**Finding a crystal with a wanted effective electron mass among crystals that contain cadmium**

Which of 13 crystals that contain cadmium has an effective electron mass of 0.196 mₑ, within 0.020 mₑ? To find out, I calculated the effective electron mass of the candidates one at a time with mBJ in VASP 6.6.1. For the structures themselves, I relied on an earlier relaxation with PBE.

Earlier calculations provide the minimum direct gap for all of the candidates, which I list here.

```
candidate   structure  minimum direct gap (eV)
Cd3TeSeS           Cm                    1.188
Mg2ZnCdS4       I-42m                    3.745
Zn4CdSe4S        Imm2                    2.559
HfCd2SnO6          R3                    3.344
Cd2B2O5           P-1                    4.708
MgZn2CdO4          Pm                    2.474
Sr2CdP2          Ibam                    1.734
Mg2ZnCdO4      P4/mmm                    4.151
MgZn2Cd2S5        R3m                    3.017
Cd4Hg2Se5S       P3m1                    0.920
Mg3Zn4CdO8         Pm                    2.980
RbCd2BO3F2        R32                    6.073
Zn3Cd4Te7        Imm2                    1.794
```

Among crystals that contain cadmium, a larger minimum direct gap has mostly gone together with a larger effective electron mass in earlier results, and this guided the search. The first calculation, for HfCd2SnO6, gave 0.390 mₑ. As the value was too high, I moved to MgZn2CdO4, whose minimum direct gap of 2.474 eV is smaller. It gave 0.449 mₑ. With MgZn2CdO4 the result moved the wrong way, contrary to expectation from the minimum direct gap. Other factors evidently play a part, and I carried on with the search. To bring the value down, the next crystal needed a smaller minimum direct gap. I took Cd3TeSeS, with 1.188 eV, and the result was 0.185 mₑ. This is the crystal I was looking for, so the search ends here.